# Finding the biaxial strain in the (110) plane at which Rb2CaH4 (I4/mmm) reaches a target maximum zone-centre phonon frequency without LO shift

To find the biaxial strain in the (110) plane at which the maximum zone-centre phonon frequency without LO shift of Rb2CaH4 (I4/mmm) is 1178.0 cm⁻¹, within 2.0 cm⁻¹, I ran a series of calculations with PBEsol in VASP. I should add that I can only run the calculations at -3, -2, -1 and 0 % and at nothing in between.

The first setting was -3 %, with a result of 1210.5 cm⁻¹. Since the starting run sat at the extreme end of the range and its result was already too high, the search could only move the other way. I tried -2 % next and got 1200.3 cm⁻¹. Drawing a straight line through the last two results puts the target at roughly +0.2 %. The closest setting I could use was 0 %, and there the result was 1176.8 cm⁻¹. Since this lies within the tolerance, the search was complete after three runs.